Locating a prescribed change in volume per atom within point defects in crystals that contain oxygen

The aim is to find, among 15 point defects in crystals that contain oxygen, one with a change in volume per atom of 4.8 %, within 0.3 %. Candidates are calculated one after the other with r2SCAN in VASP. Known values of the distance to the site's neighbours, from previous calculations, for all candidates:

| candidate | crystal structure | defect | mean distance to neighbours (Å) |
|---|---|---|---|
| La2CuO4 | Cmce | 12.5% N | 1.867 |
| Na2MoO4 | spinel | Nb-doped, cell of 28 atoms | 1.856 |
| RuO2 | rutile | 25% Co | 1.909 |
| Cu2O | Pn-3m | 25% N | 1.813 |
| InSnO4 | I-4m2 | Ge-doped, cell of 30 atoms | 1.893 |
| CrGaO3 | R3c | 12.5% Ge | 1.933 |
| YAl3O6 | R3 | 8.33% Ge | 2.068 |
| LiV2O5 | Pnma | Mo-doped, cell of 32 atoms | 1.790 |
| HfGeO4 | I4_1/a | N-doped, cell of 24 atoms | 1.821 |
| Sr2ZnCu2S2O2 | I4/mmm | 25% Cl | 2.907 |
| ScAlCO | R-3m | As-doped, cell of 32 atoms | 2.299 |
| NaIO2F2 | Cmcm | Cd-doped, cell of 24 atoms | 2.252 |
| CaZn2O3 | P3m1 | Fe-doped, cell of 24 atoms | 1.994 |
| Zn2Sn3O8 | P6_3mc | Sb-doped, cell of 26 atoms | 2.181 |
| Si3Bi2O9 | P6_3/m | Sb-doped, cell of 28 atoms | 2.015 |

The choice of the next candidate follows a trend from earlier results for point defects in crystals that contain oxygen: where the distance to the site's neighbours is larger, the change in volume per atom is mostly larger as well. For Mo-doped LiV2O5, the first candidate, the change in volume per atom is 0.7 %. Too low. A crystal with a larger distance to the site's neighbours is chosen, Cd-doped NaIO2F2 (2.252 Å), and gives 1.1 %. Since the value is below the target, the search moves to a larger distance to the site's neighbours. Sr2ZnCu2S2O2 with 25% Cl, at 2.907 Å, yields 4.8 %. Sr2ZnCu2S2O2 with 25% Cl meets the target of 4.8 % with 4.8 %, after three runs.